The task: find one of 8 crystals of space group P-3m1 whose minimum direct gap is 1.334 eV, within 0.200 eV. We calculate candidates one by one with GLLB-SC in GPAW 26.7.0. The crystal structures come from an earlier relaxation with PBE.

Each candidate comes with a known mean atomic mass, listed below.

```
candidate	mean atomic mass (u)
Li2ZrN2	27
BaMg2Bi2	121
BaMg2As2	67
Ba2MgBr6	86
BaCd2P2	85
BaMg2Sb2	86
BaMg2P2	50
Y2O3	45
```

Earlier data on crystals of space group P-3m1 show a trend. Those with a higher mean atomic mass mostly have a smaller minimum direct gap. We let this trend guide the search.

First we calculate BaMg2As2. We get 2.751 eV. We need a lower value, so we move to a higher mean atomic mass. Ba2MgBr6 has 86 u and gives 6.298 eV. The rule of thumb fails for Ba2MgBr6. Its value moves the wrong way. The mean atomic mass explains only part of the trend. The search continues. We need a lower value, so we move to a higher mean atomic mass. BaMg2Bi2 has 121 u and gives 1.332 eV. That matches the target of 1.334 eV, and we stop here after three runs.